**Identification of a crystal with a target effective hole mass among crystals of three elements**

Among 13 crystals of three elements, one is to be found whose effective hole mass equals 0.88 mₑ within a tolerance of 0.08 mₑ. The candidates are calculated one after another, with r2SCAN in the unnamed code. The table below lists the minimum direct gap of the candidates, taken from earlier calculations.

```
candidate          minimum direct gap (eV)
Zn5Te2Se3 (R3m)                        1.0
NbVO5 (Cm)                             2.3
ZnCd3Te4 (P3m1)                        1.2
Si3SnC4 (P-43m)                        2.1
Cu5BrCl4 (I4/mmm)                      1.7
Ga5As2P3 (Imm2)                        1.7
MgHg2S3 (Imm2)                         0.9
Sc5GaN6 (P-3m1)                        1.6
ZrSi3C4 (P3m1)                         1.1
HfTiO4 (Pmc2_1)                        3.5
Al5InAs6 (P31m)                        2.0
HfSnS4 (I-4)                           2.1
LiBS2 (I-42d)                          2.8
```

Among crystals of three elements, a larger minimum direct gap has mostly been found to go with a larger effective hole mass. The choice of candidates is guided accordingly.

The search is begun with Sc5GaN6, for which 0.59 mₑ is obtained. A value below the target calls for a crystal with a larger minimum direct gap. The choice falls on Cu5BrCl4 (1.7 eV), which yields 0.86 mₑ. Since the target of 0.88 mₑ is met within the tolerance, this crystal is taken as the answer.